Which biaxial strain in the (001) plane brings the density of ZrHfSi2Ge4O16 (C2/m) to 6.259 g/cm³, within 0.007 g/cm³? PBEsol calculations in VASP give the answer. Settings are limited to -2.25, -1.5, -0.75 and 0 %.

First run at 0 %: 6.168 g/cm³.

Stretching a crystal usually lowers its density. With the current value too low, the next setting is −0.75 %, which yields 6.211 g/cm³.

The linear estimate from the last two runs is about −1.59 %, so the next run is at −1.5 %, the nearest setting: 6.256 g/cm³.

With this result inside the tolerance, the search is complete.